Identifying a crystal with a given transverse speed of sound among crystals of space group Cm

To determine which of 14 crystals of space group Cm has a transverse speed of sound of 3.20 km/s (tolerance 0.10 km/s), successive PBEsol calculations were performed in VASP, one candidate at a time.

Values of volume per atom for each candidate, taken from earlier calculations, are listed below.

```
candidate       volume per atom (Å³)
MgZnSe2                         24.3
Mg2ZnCdS4                       22.2
CaMg2CdTe4                      35.9
CaMg2CdS4                       24.9
CaMg2CdO4                       14.3
AlIn3N4                         14.1
Al3Ga2AsP4                      20.8
CaMg2CdSe4                      28.6
Al3GaInAs5                      23.8
Zn6Te5Se                        27.0
Mg2ZnAl3Sb3Te3                  30.4
As2PN5                          10.6
B4P3N                           10.1
Mg2SeS                          24.3
```

For crystals of space group Cm, previous calculations indicate that those with a larger volume per atom mostly have a lower transverse speed of sound, and the next candidate was chosen on this basis.

The initial candidate was CaMg2CdTe4, whose transverse speed of sound came out at 1.29 km/s. To raise the value, a candidate with a smaller volume per atom was selected. Zn6Te5Se, with 27.0 Å³, gave 2.08 km/s. Linear estimation from the two most recent results points to a volume per atom of about 14.4 Å³. Among the remaining crystals, CaMg2CdO4, with 14.3 Å³, is closest and gave 2.72 km/s. Since the value was too low, As2PN5 was calculated next, its volume per atom of 10.6 Å³ being smaller. The result was 4.04 km/s. Joining the last two results by a straight line gives a volume per atom of approximately 13.0 Å³ for the target. The candidate nearest to this, AlIn3N4 (14.1 Å³), returned 3.20 km/s. This crystal thus satisfies the target of 3.20 km/s and concludes the search.